## Finding the share of Ga replaced by Al that gives GaAs (zinc blende) a target band gap

We want the band gap of GaAs (zinc blende) to come to 0.65 eV, give or take 0.07 eV, and we look for the share of Ga replaced by Al that does this. Each run is a PBE calculation in GPAW. Keep in mind that runs are possible only at 25, 50, 75 and 100 %.

We start at 75 % and obtain 1.03 eV. We are above the target and need a second point to find the direction. At 25 % the result is 0.52 eV. Between 25 % and 75 % the result crosses the target, so we go to 50 % and obtain 0.85 eV. Here the search ends without a match. The results for 25 % and 50 % lie on either side of 0.65 eV, and both are outside the tolerance. The better of the two is 25 %, at 0.52 eV. Linear interpolation puts the target at about 35 %.